At which biaxial strain in the (0001) plane does the density of TiSiC2 (P6_3mc) reach 3.646 g/cm³, within 0.009 g/cm³? Calculations with PET-MAD-S 1.6 in UPET 0.3.1 answer this. Only the settings -3, -2, -1 and 0 % are available for runs.

Run 1 at 0 %: 3.534 g/cm³. So far the value is too low. Given that stretching a crystal usually lowers its density, -1 % is run next and produces 3.575 g/cm³. From a straight line through the last two results, the target lies near -2.7 %. At -3 %, the closest available setting, the result is 3.663 g/cm³. With the target between the results at -3 % and -1 %, the run at -2 % gives 3.618 g/cm³. Neither of the neighbouring settings -3 % and -2 % gives a result within the tolerance, although 3.646 g/cm³ lies between their results. The nearer result is that of -3 %, 3.663 g/cm³. The target would be reached at about -2.6 % on a straight line between them.

Each run from this workflow appears below, in the sequence in which it was made.

| strain (%) | density (g/cm³) |
|---|---|
| 0 | 3.534 |
| -1 | 3.575 |
| -3 | 3.663 |
| -2 | 3.618 |